Which of 11 crystals that contain sulfur has a minimum direct gap of 0.971 eV, within 0.070 eV? The minimum direct gap is calculated for one candidate at a time. The calculations use rev-vdW-DF2 in VASP.

For each candidate, the mean nearest-neighbour distance has already been calculated. The values are collected below.

```
candidate,structure,mean nearest-neighbour distance (Å)
W2SeS3,P2_1/m,2.436
MoSeS,R3m,2.456
Pb4As2Te2S5,R-3m,2.891
Zr2TiS6,C2/m,2.489
MgSnP2S6,C2,2.194
WMoTe3S,Pmc2_1,2.575
W4TeSe3S4,Pm,2.476
WMoTeS3,Pm,2.460
ZnGa2S4,I-4,2.308
PdPt3S8,R-3m,2.396
BeS,zinc blende,2.106
```

For crystals that contain sulfur, earlier results link two properties. When the mean nearest-neighbour distance is larger, the minimum direct gap is mostly smaller. The search follows this trend. Start with Pb4As2Te2S5. The calculation gives 0.194 eV. Too low. The next candidate needs a smaller mean nearest-neighbour distance. That is Zr2TiS6, at 2.489 Å. Its result is 0.418 eV. That is too low. So the next crystal should have a smaller mean nearest-neighbour distance. The choice is PdPt3S8, with a mean nearest-neighbour distance of 2.396 Å. It gives 0.471 eV. The value is too low. The next crystal, ZnGa2S4, has a smaller mean nearest-neighbour distance: 2.308 Å. It gives 2.256 eV. Consider where the search now stands. Judging by the results and the search rule, the wanted mean nearest-neighbour distance lies between 2.308 Å and 2.396 Å. Every candidate still untried falls outside this interval. The best result so far is that of PdPt3S8. It reached 0.471 eV. The search therefore closes without a match.